Question: at which strain along [001] under uniaxial stress does the transverse strain of Cs2PtCl6 (Fm-3m) reach -0.5 %, within 0.1 %? Calculations with SevenNet-l3i5 in SevenNet 0.13.0 are used to answer it. The available settings are restricted to -1.5, -0.75, +0.75 and +1.5 %.

A first calculation at +0.75 % gives -0.2 %.

So far the result is too high. It is known that a crystal that is stretched in one direction usually shrinks across it. The next setting is therefore +1.5 %, and it yields -0.5 %.

That lies within the tolerance, so no further run is needed. Total: two runs.